Finding the biaxial strain in the (001) plane that gives CdF2 (fluorite) the right maximum zone-centre phonon frequency without LO shift

This search looks for the biaxial strain in the (001) plane that brings the maximum zone-centre phonon frequency without LO shift of CdF2 (fluorite) to 302.52 cm⁻¹, to within 2.00 cm⁻¹, using PBEsol in the unnamed code. Runs are available at -3.6, -2.4, -1.2 and 0 % and at no other settings.

A first calculation at -2.4 % yields 333.85 cm⁻¹.

That is too high, but a single run does not reveal which way to go, so a second run follows at -3.6 %. It gives 350.09 cm⁻¹.

On a linear estimate, the target lies at about -0.1 %. The nearest setting that can be used is 0 %, and it gives 301.20 cm⁻¹.

That is within the tolerance, so the search ends there, after three runs.